## Target density for Sr2CoWO6 (Fm-3m), varying the biaxial strain in the (001) plane

This search looks for the biaxial strain in the (001) plane that brings the density of Sr2CoWO6 (Fm-3m) to 7.027 g/cm³, within 0.009 g/cm³, using PBEsol in VASP. Runs are possible only at -0.8, 0, +0.8 and +1.6 %.

A first calculation at +0.8 % yields 6.965 g/cm³.

Current result too low, and stretching a crystal usually lowers its density, so the search moves to 0 %. Result: 7.026 g/cm³. Close enough to 7.027 g/cm³, and the search stops here.